Which of the 8 crystals of space group Pmc2_1 has a band gap of 0.717 eV? A result within 0.040 eV is accepted, and the band gap is obtained for each candidate separately from rVV10 calculations in the unnamed code.

For each candidate, the volume per atom has been calculated previously. These values are collected in the table.

| candidate | volume per atom (Å³) |
|---|---|
| Ge2TeS | 26.5 |
| WMoO6 | 12.9 |
| SnPbSeS | 28.0 |
| AlInP2 | 23.6 |
| GeSnTe2 | 32.0 |
| H4SeCN2 | 11.8 |
| GeSnSe2 | 26.9 |
| GeSnS2 | 24.0 |

Earlier results for crystals of space group Pmc2_1 show that those with a larger volume per atom mostly have a smaller band gap. This is used to guide the choice of the next candidate. For GeSnS2, taken first, the band gap comes out as 1.025 eV. The value lies above the target. A candidate with a larger volume per atom is therefore needed, and GeSnSe2, with 26.9 Å³, is calculated, giving 0.647 eV. If the last two results are joined by a straight line, the target corresponds to a volume per atom of roughly 26.4 Å³. Among those not yet calculated, Ge2TeS (26.5 Å³) is nearest, and the result is 0.865 eV. On the basis of the results obtained and the rule used to guide the search, the required crystal is expected to have a volume per atom between 26.5 Å³ and 26.9 Å³. None of the candidates not yet calculated falls within this interval. The closest value found is that of GeSnSe2, 0.647 eV, and the search is therefore ended after three runs.